Biaxial strain in the (001) plane and the minimum direct gap of HfSi2GeO8 (I-4m2)

Sought here is the biaxial strain in the (001) plane at which HfSi2GeO8 (I-4m2) attains a minimum direct gap of 1.42 eV, within 0.01 eV, as calculated with PBE in VASP. For this search, the permitted settings are -1.6, -0.8, 0, +0.8 and +1.6 % and no others.

The search begins at 0 %, which gives 1.29 eV.

The result falls short of the target. To find which way to move, a second run is made at +1.6 %, with 1.19 eV.

The last two runs, joined by a straight line, point to about -2.08 %. Taking the nearest setting, -1.6 %, gives 1.42 eV.

The target of 1.42 eV is met within the tolerance, and no further runs are needed.

Below, the runs appear in the sequence in which they were carried out.

```json
[
  {"strain (%)": 0, "minimum direct gap (eV)": 1.29},
  {"strain (%)": 1.6, "minimum direct gap (eV)": 1.19},
  {"strain (%)": -1.6, "minimum direct gap (eV)": 1.42}
]
```